# Search among crystals that contain scandium for a crystal with the wanted refractive index

We search 11 crystals that contain scandium for a refractive index of 2.355, within 0.030, running PBEsol in VASP 6.6.1 on a single candidate at each step. For each candidate, earlier calculations supply the band gap, shown in the table that follows.

```
candidate   structure  band gap (eV)
YScAl2N4         C2/m          0.654
Sc2AlInN4       I-4m2          1.341
LiScO2       I4_1/amd          3.873
ScGa2BiO6          R3          2.970
Sr2ScNbO6        Amm2          1.579
ScAl3O6         P-3m1          4.114
YScGaN3          P3m1          0.712
ScAl2GaN4          Cm          3.010
BaSrScSbO6         R3          3.656
ScAl2GaN4         I-4          3.047
ScAl3N4          P3m1          3.006
```

Earlier results for crystals that contain scandium show that those with a larger band gap mostly have a lower refractive index. This guides the choice of the next candidate.

A calculation on LiScO2 opens the search and returns 2.078. This is too low, so the next candidate has a smaller band gap: ScGa2BiO6, at 2.970 eV. It gives 2.364. The search therefore ends with this crystal as the one sought.